The pressure required for a set lattice parameter c in Co2Ni2GePb (P3m1)

For Co2Ni2GePb (P3m1), the lattice parameter c depends on the pressure. Using PBEsol in VASP, we search for the pressure that gives 5.4053 Å, within 0.0200 Å. Consider only 0, 2.5, 5 and 10 GPa, since runs at any other setting are not possible here.

The run at 0 GPa returns 5.5532 Å.

The current result is too high. It is known that pressure usually shortens the lattice parameters. The search therefore moves to 5 GPa, which gives 5.4360 Å.

The last step went the right way but not far enough. The next run is at 10 GPa, further on, and gives 5.3491 Å.

No available setting meets the tolerance. The target 5.4053 Å falls between the results for 5 GPa and 10 GPa, which are adjacent settings. The closest result is 5.4360 Å, at 5 GPa. A straight line between the two results gives about 6.8 GPa for the target.

The following table lists each run in turn, from first to last.

| pressure (GPa) | c (Å) |
|---|---|
| 0 | 5.5532 |
| 5 | 5.4360 |
| 10 | 5.3491 |